Effective hole mass as the selection criterion among crystals of space group Pm

The target was an effective hole mass of 0.44 mₑ, within 0.04 mₑ, among 9 crystals of space group Pm. Calculations used LDA in CP2K 2026.2, one candidate at a time. Structure relaxation had been done earlier with PBE.

The table below records the minimum direct gap of each candidate, taken from earlier calculations.

```json
[
  {"candidate": "Si3Ge3N8", "minimum direct gap (eV)": 3.3},
  {"candidate": "ScGa2BP4", "minimum direct gap (eV)": 0.8},
  {"candidate": "ScGa2BN4", "minimum direct gap (eV)": 2.2},
  {"candidate": "Mg3CdGe4O8", "minimum direct gap (eV)": 1.3},
  {"candidate": "Mg2ZnCdO4", "minimum direct gap (eV)": 1.0},
  {"candidate": "Ga3InN4", "minimum direct gap (eV)": 0.8},
  {"candidate": "AlIn5P6", "minimum direct gap (eV)": 0.5},
  {"candidate": "Al2GaN3", "minimum direct gap (eV)": 3.1},
  {"candidate": "MgZn2CdO4", "minimum direct gap (eV)": 0.6}
]
```

Earlier data on crystals of space group Pm linked a larger minimum direct gap with a larger effective hole mass in most cases. This relation, limited to crystals of space group Pm, directed the search.

Candidate 1, AlIn5P6, gave an effective hole mass of 0.12 mₑ.

Too low. A larger minimum direct gap was sought, and Mg3CdGe4O8, at 1.3 eV, gave 1.80 mₑ.

Linear estimate of the minimum direct gap at the target: about 0.7 eV. Nearest remaining candidate: MgZn2CdO4 (0.6 eV). Result: 0.42 mₑ.

This crystal met the target, so the search stopped here.